The question is at which biaxial strain in the plane normal to [001] the band gap of CuCrO2 (R-3m) reaches 0.91 eV, within 0.03 eV. Calculations with PBE in the unnamed code answer it. Calculations are available only at -4.28, -2.79, -2.73, -1.86 and 0 %, so the answer must be chosen from these settings.

At −1.86 %, the starting point, the result is 1.06 eV. This is too high, and one run does not show which way to go, so a second run follows at −2.73 %. It gives 0.98 eV. The last two points, joined by a straight line, meet the target at roughly −3.491 %. The closest available setting is −2.79 %, with a result of 0.97 eV. A further step in the same direction, to −4.28 %, gives 0.82 eV, the last one having fallen short of the target. No available setting meets the target. The results for −4.28 % and −2.79 %, which are neighbouring settings, bracket 0.91 eV, but neither lies within the tolerance. The closer is −2.79 %, with 0.97 eV, and a straight line between the two results reaches 0.91 eV at about −3.386 %.

The table that follows gives each run in turn, from first to last.

\begin{tabular}{lr}
\hline
strain (\%) & band gap (eV) \\
\hline
-1.86 & 1.06 \\
-2.73 & 0.98 \\
-2.79 & 0.97 \\
-4.28 & 0.82 \\
\hline
\end{tabular}